Target: a maximum zone-centre phonon frequency without LO shift of 305.75 cm⁻¹ for InAlSb2 (P3m1), within 0.40 cm⁻¹. Variable: biaxial strain in the (0001) plane. Method: PET-OMAD-S+D3(BJ) in UPET 0.3.1. Only the settings -1, -0.5, 0, +0.5 and +1 % are accessible to the calculations.

Starting point: -1 %, with a result of 314.60 cm⁻¹. Because the starting setting lies at the edge of the range and its result is too high, the remaining settings all lie on one side. Of these, -0.5 % is run next and yields 311.47 cm⁻¹. A straight line through the last two runs reaches the target at about +0.41 %. The nearest available setting is +0.5 %, which gives 307.00 cm⁻¹. The last two runs define a straight line that meets the target at about +0.78 %. At +1 %, the nearest setting available, the result is 305.85 cm⁻¹. The value is within the tolerance. The search ends.